The aim was to find the pressure at which Ba2SrO3 (Cmcm) has a change in volume per atom of −5.18 %, to within 0.20 %, using TM calculations in VASP 6.6.1. The available runs are restricted to 1.5, 3, 4.5 and 6 GPa, and intermediate settings were not computed.

A first calculation at 6 GPa yields −6.59 %. With the first run at an extreme setting giving too low a value, there was only one way to go, and 3 GPa was run next, giving −3.59 %.

A straight line through the last two runs reaches the target at about 4.6 GPa. The nearest available setting is 4.5 GPa, which gives −5.15 %. With this the target of −5.18 % is met within the tolerance, and the search is complete.